At what biaxial strain in the (0001) plane is the minimum direct gap of W3MoSeS7 (P3m1) equal to 1.472 eV, within 0.020 eV? We settle this with HSE06@PBE calculations in GPAW. The structures used here had already been relaxed with PBE+D3(BJ). In this set of calculations, runs are possible at -1, 0, +1 and +2 % and nowhere in between.

A first run at 0 % comes out at 1.615 eV. This lies above the target. To see which way the value moves, we run at -1 % as well and get 1.774 eV. From a linear estimate, the target should lie near +0.9 %. The closest setting available is +1 %, giving 1.467 eV. That meets the target, so we stop after three runs.